**Finding the biaxial strain in the (001) plane at which Ba2YCu3O8 (P4/mmm) reaches a given mean nearest-neighbour distance**

The task is to find the biaxial strain in the (001) plane that brings the mean nearest-neighbour distance of Ba2YCu3O8 (P4/mmm) to 2.113 Å, within 0.002 Å. Each run is a calculation with PBE in the unnamed plane-wave code. Only the settings -3, -2, -1 and 0 % can be computed. Values between them are not available.

A first calculation at -2 % yields 2.100 Å. The current value is too low. We recall that stretching a crystal usually moves its atoms apart. This points to -1 % as the next setting, and the calculation gives 2.114 Å. The result is close enough to 2.113 Å. The search is complete after two runs. An interpolation between the runs places the exact value of 2.113 Å at about -1.07 %.